The question considered here is which of 9 crystals that contain potassium reaches a band gap of 3.28 eV to within 0.20 eV. Calculations in VASP 6.6.1 with PBE+D3 address it, candidate by candidate.

The volume per atom of each candidate is known from earlier calculations and is listed in the following table.

```
candidate         volume per atom (Å³)
K2BrCl (P4/mmm)                   35.1
KF (rock salt)                    19.5
KNa2AgO2 (I4mm)                   18.4
KC (Immm)                         26.0
K2SeBr6 (Fm-3m)                   32.3
K3SbS4 (Cmc2_1)                   29.2
KBe2BO3F2 (R-3c)                  12.0
KC (I4_1/acd)                     26.1
KBe2BO3F2 (R32)                   12.0
```

For crystals that contain potassium, previous results suggest that the volume per atom and the band gap tend to move in opposite directions: those with a larger volume per atom mostly have a smaller band gap. This serves as a guide in the present search.

1. The calculation for KBe2BO3F2 (R32), taken first, gives 6.21 eV.
2. The result is above the target, which points to a crystal with a larger volume per atom. For KC (Immm), with a volume per atom of 26.0 Å³, the value obtained is 3.29 eV.

The result matches the target of 3.28 eV within the tolerance, so this crystal is identified as the one sought.